For InSb (wurtzite), which thickness of a film with (10-10) faces gives an ionisation energy of 4.677 eV? A result within 0.020 eV counts. We find out with PBE in GPAW. Pick from 4.1, 8.1, 12.2 and 16.2 Å. Those are the only settings we can run.

First run: at 12.2 Å, we get 4.413 eV. This is below the target. One point alone shows no direction, so we add a run at 4.1 Å. It gives 4.686 eV. This is close enough to the target of 4.677 eV, and we stop after two runs.